Search for a specified net spin moment per atom among crystals of space group Pmm2

Calculations with r2SCAN in VASP 6.6.1 are used to search 12 crystals of space group Pmm2 for a net spin moment per atom of 2.01 μB, within 0.05 μB. One candidate is calculated at a time. The calculations were performed on structures that had been relaxed beforehand with PBE. Values of the density of states near the Fermi level from earlier calculations are available for all candidates and are tabulated below.

| candidate | DOS within 0.2 eV of the Fermi level (states/eV per atom) |
|---|---|
| Fe3Ni5 | 0.8 |
| FeNi2Ir | 0.7 |
| Fe2Ni3Pd2Pt | 0.6 |
| FeCo3 | 1.1 |
| Ba2NbFeO6 | 0.1 |
| FeCoNi2 | 0.9 |
| Zr2HfVN4 | 0.3 |
| AlRuBi2O6 | 0.2 |
| Ti3Al3Ru2 | 0.6 |
| CoNiPt2 | 0.9 |
| TaFePb2O6 | 0.1 |
| ZrHf2CrN4 | 0.4 |

Previous results for crystals of space group Pmm2 suggest that a higher density of states near the Fermi level is mostly accompanied by a larger net spin moment per atom. The next candidate is chosen on this basis.

Starting with Fe2Ni3Pd2Pt, the calculation yields a net spin moment per atom of 1.23 μB.

To raise the result, the next crystal has a higher density of states near the Fermi level: FeCo3, at 1.1 states/eV per atom. Its calculation gives 2.00 μB.

This is the crystal that was sought, and the search ends.